# Search over biaxial strain in its plane for a wanted electron affinity of Bi2Se3 (single layer)

Sought: the biaxial strain in its plane at which Bi2Se3 (single layer) has an electron affinity of 5.27 eV, within 0.02 eV. Calculations with HSE06 in VASP 6.6.1. Before these calculations, all structures were relaxed with PBE. Only the settings 0, +1, +2 and +3 % are available for runs.

Starting at 0 %, the result is 5.00 eV. +1 % is tried next, as the first run, made at the outermost setting, came out too low and left settings on one side only. Result: 5.14 eV. By a straight line through the last two runs, the target lies at about +1.9 %. Run at +2 %, the nearest available: 5.27 eV. The search is complete after three runs, as this result lies within tolerance.